The task is to identify, from 12 crystals that contain selenium, a crystal whose formation energy equals -0.6291 eV/atom within 0.0300 eV/atom. I proceed candidate by candidate, calculating the formation energy with PET-MAD-S 1.6+D3(BJ) in UPET. Earlier calculations provide the volume per atom of every candidate, and I collect them here.

```
candidate           volume per atom (Å³)
HfGeSeS3 (P3m1)                    21.76
Mg2Zn3SeS4 (R3m)                   21.10
Cu2ZnSnSe4 (I-42m)                 22.75
PtSn3Se2S6 (Cm)                    22.54
MgZn4Se2S3 (R3m)                   21.11
Sn5Se3S7 (P3m1)                    23.79
In4Te2SeS (P3m1)                   31.42
Sb4TeSeS2I4 (Pm)                   32.00
Sb2Te2Se (C2/m)                    30.82
InSe (R3m)                         29.23
In4TeSeS2 (Cm)                     29.52
In4Se3S (Pm)                       25.87
```

My choice is guided by earlier results for crystals that contain selenium, in which those with a larger volume per atom mostly also show a higher formation energy. I began with In4Se3S, for which the formation energy comes out as -0.6739 eV/atom. Too low. The next choice is therefore InSe, with a larger volume per atom of 29.23 Å³. Its result is -0.6709 eV/atom. This is too low, so I turned to a crystal with a larger volume per atom: In4TeSeS2, whose volume per atom is 29.52 Å³. It gives -0.6454 eV/atom. This is the crystal I was looking for, so the search ends here, after three runs.